# Target density of ZnS (wurtzite): determination of the required biaxial strain in the (0001) plane

The biaxial strain in the (0001) plane at which the density of ZnS (wurtzite) reaches 4.01 g/cm³ within 0.01 g/cm³ is sought. It is determined by PET-OMat-S+D3(BJ) calculations with UPET. Calculations can be carried out only at 0, +1, +2 and +3 %.

Starting at 0 %, the result is 4.15 g/cm³. It is known that stretching a crystal usually lowers its density. With the current value too high, +1 % was therefore chosen next, and 4.10 g/cm³ was obtained.

From a straight line through the last two results, the target is expected at about +2.8 %. The run at +3 %, the nearest possible, gives 3.99 g/cm³. Since the target falls between the values at +1 % and +3 %, a run at +2 % follows, yielding 4.04 g/cm³. The target of 4.01 g/cm³ is bracketed by the adjacent settings +2 % and +3 %, neither of which is close enough. The best available result is therefore 3.99 g/cm³, from +3 %. A straight line between the two results reaches 4.01 g/cm³ at approximately +2.6 %.